# Choosing the biaxial strain in the (0001) plane for a set mean nearest-neighbour distance in NaNbO3 (R-3)

The task is to find the biaxial strain in the (0001) plane at which NaNbO3 (R-3) has a mean nearest-neighbour distance of 1.992 Å, within 0.001 Å. The calculations use PBEsol in CP2K 2026.2. The available settings are limited to -2, -1, 0, +1 and +2 %.

The first run, at 0 %, gives 1.998 Å.
So far the value is too high. It is known that stretching a crystal usually moves its atoms apart. This points to -1 % as the next setting. The result is 1.992 Å.
This lies within the tolerance. The search ends after two runs.